**Picking a crystal by minimum direct gap among crystals that contain indium**

Here's a search through 11 crystals that contain indium for a minimum direct gap of 0.45 eV (tolerance 0.06 eV). Each minimum direct gap is an r2SCAN calculation in VASP 6.6.1, done one candidate at a time. Before these calculations, the structures had been relaxed with LDA, which is another method. The table lists the mean atomic mass of each candidate, which was known beforehand:

```json
[
  {"candidate": "In2Cu2Se3S (C2)", "mean atomic mass (u)": 78},
  {"candidate": "InSb (wurtzite)", "mean atomic mass (u)": 118},
  {"candidate": "AlInO3 (C2/m)", "mean atomic mass (u)": 38},
  {"candidate": "YSc3InN5 (Cm)", "mean atomic mass (u)": 41},
  {"candidate": "Y6ScInN8 (C2/m)", "mean atomic mass (u)": 50},
  {"candidate": "Ga2InP3 (Imm2)", "mean atomic mass (u)": 58},
  {"candidate": "Ga2InSb3 (Imm2)", "mean atomic mass (u)": 103},
  {"candidate": "Ga2In2As3P (R3m)", "mean atomic mass (u)": 78},
  {"candidate": "AlGaIn2As4 (R3m)", "mean atomic mass (u)": 78},
  {"candidate": "AlInSe3 (P6_3/mmc)", "mean atomic mass (u)": 76},
  {"candidate": "Ga2InAs3 (Imm2)", "mean atomic mass (u)": 80}
]
```

Among crystals that contain indium, the earlier data show mean atomic mass and minimum direct gap mostly moving in opposite directions: a higher mean atomic mass usually means a smaller minimum direct gap. The choice of candidates follows that.

1. The first candidate is Y6ScInN8, and its minimum direct gap comes out at 1.08 eV.
2. That's too high, so next is a crystal with a higher mean atomic mass: AlInSe3, at 76 u. It gives 0.54 eV.
3. A straight-line fit to the last two points suggests a mean atomic mass of about 80 u. That makes Ga2InAs3 (80 u) the best remaining pick, and it comes out at 0.73 eV.
4. Ga2InAs3 went in the opposite direction to what the mean atomic mass suggested, so the mean atomic mass is only a rough guide. Since the result is above the target, I picked a crystal with a higher mean atomic mass, Ga2InSb3 with 103 u, and got 0.43 eV.

This crystal fits 0.45 eV, which means the search is over after four runs.